Si3As3N (P6_3/m): volume per atom as a function of biaxial strain in the (0001) plane

The question is at which biaxial strain in the (0001) plane the volume per atom of Si3As3N (P6_3/m) reaches 21.1 Å³, within 0.1 Å³. Calculations with r2SCAN in the unnamed plane-wave code answer it. The permitted settings are -1.5, 0, +1.5 and +3 %. Runs at other settings are not possible.

The first run, at 0 %, gives 20.3 Å³. It is known that stretching a crystal usually gives it more volume. The value reached so far is too low. The next run therefore uses +1.5 %. Its result is 20.7 Å³. Drawing a straight line through the last two results gives about +3.0 %. The closest setting available is +3 %. It yields 21.1 Å³. This is close enough to the target. No further runs are needed.